The change in volume per atom of selenium-doped crystals: a search for a wanted value

Among 9 selenium-doped crystals, we look for one whose change in volume per atom is −0.813 %, to within 0.090 %. Each candidate is calculated separately with PET-MAD-S 1.6, using UPET.

The table below summarizes the distance to the site's neighbours of each candidate, taken from earlier calculations.

```
candidate  crystal structure                                                             defect  mean distance to neighbours (Å)
InAlSb2                P-4m2                                         Se-doped, cell of 32 atoms                             2.71
YNiBi                  I-4m2  Se-doped, +2% biaxial strain in the (001) plane, cell of 24 atoms                             2.84
Ir2P            antifluorite                                         Se-doped, cell of 24 atoms                             2.46
NiSbS                  P2_13                                         Se-doped, cell of 24 atoms                             2.50
AlGa4Sb5                 R3m                                         Se-doped, cell of 30 atoms                             2.64
KTiPBr2                P-6m2                                         Se-doped, cell of 35 atoms                             2.54
CuCSN                    R3m                                         Se-doped, cell of 32 atoms                             1.82
ZnCd3S4                P-43m                                         Se-doped, cell of 32 atoms                             2.58
Sr3Ge2As4             P2_1/c                                         Se-doped, cell of 36 atoms                             2.55
```

To choose among the candidates, we use a trend seen in earlier results for selenium-doped crystals: those with a larger distance to the site's neighbours mostly show a smaller change in volume per atom. The calculation for Se-doped KTiPBr2 comes first and gives 0.774 %. Since the value is too high, the next candidate should have a larger distance to the site's neighbours. We take Se-doped YNiBi, with 2.84 Å, which gives −0.759 %. That matches the target of −0.813 %, so this is the crystal we wanted, and the search is complete after two runs.